# Finding the biaxial strain in the (11-20) plane that gives InGaZnO4 (R3m) a chosen density

Calculations with GAM in VASP are used to answer one question: at which biaxial strain in the (11-20) plane does InGaZnO4 (R3m) reach a density of 6.085 g/cm³, within 0.010 g/cm³? The choice is restricted. Runs are possible at -3, -1.5, 0 and +1.5 %, and not at values in between.

The search begins at +1.5 %, and this run gives 5.889 g/cm³. Here the result is too low. Since stretching a crystal usually lowers its density, we can tell where to look rather than guess. The next run uses -1.5 %, and it yields 6.083 g/cm³. We are now within the tolerance, and the search is complete.